# Which strain along [100] under uniaxial stress brings SnSiO4 (Cmmm) to the wanted minimum optical phonon frequency?

This report tracks a search: we vary the strain along [100] under uniaxial stress for SnSiO4 (Cmmm) until its minimum optical phonon frequency reaches 142.14 cm⁻¹ within 0.50 cm⁻¹, calculating with PBE in VASP. At present the workflow accepts just the settings -1, -0.5, 0, +0.5 and +1 %.

Our first run uses -0.5 % and returns 139.54 cm⁻¹.
Since the value is too low and one point gives no direction, we make a second run at 0 %. It yields 142.21 cm⁻¹.
This lies within the tolerance, and the search closes after two runs.
If we interpolate between the runs, exactly 142.14 cm⁻¹ falls at about -0.013 %.